Selecting from crystals of three elements by maximum zone-centre phonon frequency without LO shift

Which of the 13 crystals of three elements reaches a maximum zone-centre phonon frequency without LO shift of 340.3 cm⁻¹, within 20.0 cm⁻¹? To answer this, SevenNet-l3i5 calculations in SevenNet 0.13.0 are run for one candidate at a time.

For every candidate, the known mean atomic mass is given in the following table.

| candidate | mean atomic mass (u) |
|---|---|
| CrCuF4 (Cmmm) | 32 |
| ZrNbO4 (P2_12_12) | 41 |
| GaInS2 (I222) | 62 |
| HfTa3O8 (C2/m) | 71 |
| InTlTe2 (I4/mcm) | 144 |
| HfNbC2 (Pmmn) | 74 |
| CdCoO3 (C2/c) | 44 |
| FePt3Si4 (R3) | 94 |
| ZrSiO4 (F-43m) | 31 |
| TaGaC2 (P6_3mc) | 69 |
| TiTaN2 (P3m1) | 64 |
| Sc2BN3 (P-3m1) | 24 |
| Al2InSb3 (I-4m2) | 89 |

Guiding the choice is a trend seen in earlier results for crystals of three elements, where a higher mean atomic mass mostly goes with a lower maximum zone-centre phonon frequency without LO shift. First in line is InTlTe2, whose maximum zone-centre phonon frequency without LO shift is 163.1 cm⁻¹. This is too low, so a crystal with a lower mean atomic mass is next: FePt3Si4, with 94 u. It gives 344.4 cm⁻¹. Its value matches the target of 340.3 cm⁻¹ within the tolerance, so the search ends here.